**Looking through crystals that contain gallium for a set formation energy**

The task is to find, among 9 crystals that contain gallium, one with a formation energy of -0.11 eV/atom, give or take 0.02 eV/atom. Each candidate is calculated in turn with PBEsol in Quantum ESPRESSO 7.5. The mean atomic mass of each candidate is known in advance, as the table shows:

\begin{tabular}{lr}
\hline
candidate & mean atomic mass (u) \\
\hline
AlGa2In2As5 (Imm2) & 77.1 \\
Ga3As2P (Cm) & 65.0 \\
Nb2GaC (P6\_3/mmc) & 66.9 \\
AlGa6Sb7 (Imm2) & 92.7 \\
Ga5Sb3N2 (C2) & 74.2 \\
Al2GaSb3 (Cc) & 81.5 \\
AlGaS3 (Imma) & 38.6 \\
Al2GaNi2 (P3m1) & 48.2 \\
Ga2In2SbAs3 (Cm) & 89.5 \\
\hline
\end{tabular}

In earlier results for crystals that contain gallium, those with a higher mean atomic mass mostly had a higher formation energy. This rule shapes which candidate comes next. Starting with Ga3As2P, we get -0.34 eV/atom. The result falls short. We turn to a crystal with a higher mean atomic mass: Al2GaSb3, at 81.5 u. Its result is -0.12 eV/atom. This crystal matches -0.11 eV/atom closely enough. The search is over.